Goal: a band gap of 2.416 eV, within 0.300 eV. Candidates: 16 crystals that contain fluorine. Method: HSE06@PBE in GPAW, one candidate per run. Before these calculations, the structures were relaxed with PBE.

The candidates and their known mean atomic mass are listed here.

| candidate | structure | mean atomic mass (u) |
|---|---|---|
| Ca3ZnF8 | Cmmm | 28.13 |
| K5LiF6 | P-3m1 | 26.37 |
| Li6BrF5 | P2/m | 18.04 |
| SrHfO2F2 | R3m | 56.02 |
| RbF | P6_3/mmc | 52.23 |
| RbKCd2F6 | Fm-3m | 46.34 |
| CaLiF3 | cubic perovskite | 20.80 |
| CsSbF6 | R-3 | 46.08 |
| NaLiBi2F12 | R-3m | 42.24 |
| CsMgF3 | cubic perovskite | 42.84 |
| CsRb3Br2F2 | I4/mmm | 73.39 |
| CsLaNF | R3m | 76.21 |
| CaCdF4 | R-3m | 38.08 |
| BaZnPF | P4/nmm | 63.17 |
| CaZnI2F2 | R-3m | 66.21 |
| SnF2 | P4_12_12 | 52.24 |

We choose by mean atomic mass. For crystals that contain fluorine, a higher mean atomic mass has mostly gone with a smaller band gap.

Start with Li6BrF5. The result is 4.233 eV.

That is too high. So a crystal with a higher mean atomic mass is next: CaCdF4, with 38.08 u. It gives 6.270 eV.

The result for CaCdF4 moved away from the target. This goes against the rule of thumb. So the mean atomic mass is not all that counts. The search goes on. To bring the value down, CaZnI2F2 is calculated (mean atomic mass 66.21 u, higher): 4.395 eV.

This is too high, so we need a higher mean atomic mass. CsLaNF has 76.21 u. Its result is 2.492 eV.

So this is the crystal we wanted. It meets 2.416 eV.